### Finding the biaxial strain in the (0001) plane that gives W2Te3Se (P3m1) its target volume per atom

The question for W2Te3Se (P3m1) is at which biaxial strain in the (0001) plane its volume per atom reaches 25.68 Å³, within 0.07 Å³. We answer it with rVV10 calculations in the unnamed code. Keep in mind that the calculations can only be done at 0, +1.2, +2.4 and +3.6 %.

First up is 0 %, giving 25.22 Å³.

So far the result is too low. We know that stretching a crystal usually gives it more volume, so that points to +1.2 % as the next setting. It gives 25.66 Å³. That result is within the tolerance, which wraps up the search after two runs.